Finding the biaxial strain in the (001) plane that gives BeInN (Cmce) its wanted volume per atom

At which biaxial strain in the (001) plane does the volume per atom of BeInN (Cmce) reach 13.57 Å³, within 0.02 Å³? Calculations with PET-MAD-S 1.6 in UPET 0.3.1 answer this. Only the settings -1, -0.5, 0, +0.5 and +1 % are available for a run, and the search stays within them.

The first run, at 0 %, gives 13.69 Å³.

The current result is too high. Since stretching a crystal usually gives it more volume, the next run moves to −0.5 %, which gives 13.62 Å³.

A straight line through the last two runs reaches the target at about −0.86 %. The nearest available setting is −1 %, and it gives 13.54 Å³.

Between −1 % and −0.5 %, which sit next to each other among the settings, the result crosses 13.57 Å³. Neither value lies within the tolerance, so the search ends without a match. −1 % gives the nearest result, 13.54 Å³. Interpolating linearly, the target falls at about −0.81 %.